The question here is which pressure gives ScGaS3 (P3m1) a density of 3.43 g/cm³, within 0.01 g/cm³, and we settled it with PBE+D3(BJ) calculations in GPAW 26.7.0. Calculations are available only at 0, 0.5, 1 and 1.5 GPa, so the answer is limited to these settings.

We started at 0 GPa, which gives 3.33 g/cm³. The value so far is too low, and since pressure raises the density, the next run moved to 0.5 GPa, which gave 3.37 g/cm³. That step went the right way but not far enough, so we moved further to 1.5 GPa, which gives 3.43 g/cm³. That is close enough to the target, 3.43 g/cm³, and the search stops here after three runs.